The question is what pressure brings the density of InCuTe2 (I-42d) to 6.64 g/cm³, give or take 0.03 g/cm³. It is settled by LDA calculations in GPAW. The choice is restricted to 0, 1.5, 3 and 6 GPa.

First run at 0 GPa: the result is 6.34 g/cm³. So far the result is too low. It is known that pressure raises the density. The search therefore moves to 3 GPa, which gives 6.64 g/cm³. That is within the tolerance, so the search ends here.